Aim: find the pressure at which the band gap of ZrPtGe (half-Heusler) reaches 1.31 eV, within 0.01 eV. Calculations with PBEsol in Quantum ESPRESSO 7.5 answer this. Runs are possible only at 0, 3, 6 and 12 GPa.

The search starts at 12 GPa. The result is 1.36 eV. The value from the first run is too high. That run used an extreme setting, so only one direction is left. We take 6 GPa next. The result is 1.31 eV. This matches 1.31 eV within the tolerance. The search stops after two runs.